Screening films with (10-10) faces by ionisation energy

Using PBEsol in Quantum ESPRESSO 7.5, I calculate the ionisation energy of one candidate at a time until one of 12 films with (10-10) faces reaches 4.786 eV, within 0.080 eV.

The table shows the band gap of the candidates, taken from earlier calculations.

| candidate | crystal structure | film | band gap (eV) |
|---|---|---|---|
| Ge(10-10) | P6_3/mmc | 3.5 Å, H-capped | 1.40 |
| BaZnO2(10-10) | P3_121 | 17.0 Å | 2.05 |
| BaNaP(10-10) | P-62m | 6.8 Å | 0.54 |
| CdSe(10-10) | wurtzite | 3.7 Å | 1.71 |
| Sc2GaN3(10-10) | P-3m1 | 10.8 Å | 1.08 |
| Sc2GaInO6(10-10) | P-3m1 | 11.7 Å | 2.02 |
| Y2Sc4Ga3N9(10-10) | – | 8 Å, Y at the surface | 0.96 |
| HgTe(10-10) | wurtzite | 4.0 Å | 0.95 |
| Ca2HN(10-10) | P-3m1 | 6.0 Å | 1.96 |
| ScGaN2(10-10) | R-3m | 5.4 Å | 0.91 |
| Al2GaB3N6(10-10) | P31m | 12.8 Å | 2.44 |
| SiO2(10-10) | R32 | 4.6 Å | 3.67 |

Earlier results on films with (10-10) faces link a larger band gap to a higher ionisation energy in most cases, and I rely on that when picking candidates.

For CdSe(10-10), the first crystal I calculate, the result is 5.577 eV.

The result lies above the target. Next I take Y2Sc4Ga3N9(10-10), with a smaller band gap of 0.96 eV, and obtain 4.295 eV.

Fitting a straight line through the two latest results, I estimate a band gap of about 1.25 eV. No remaining crystal is closer than Ge(10-10), with 1.40 eV, which gives 4.807 eV.

With this crystal I have found the one with 4.786 eV, after three runs in all.